This section describes a search for the strain along [111] under uniaxial stress that brings the mean nearest-neighbour distance of MgTe (rock salt) to 2.9278 Å, within a tolerance of 0.0010 Å. All runs used PBE+D3(BJ) in VASP. Only the settings -2, -1, 0, +1 and +2 % are accessible in these calculations.

The search begins at 0 %, with a result of 2.9367 Å. At this point the value is too high. It is known that stretching a crystal usually moves its atoms apart. Following this, we chose -1 %, which gives 2.9319 Å. The linear estimate based on the last two runs is about -1.9 %. At -2 %, the nearest setting available, the result is 2.9274 Å. This value is close enough to the target of 2.9278 Å, and no further runs are needed.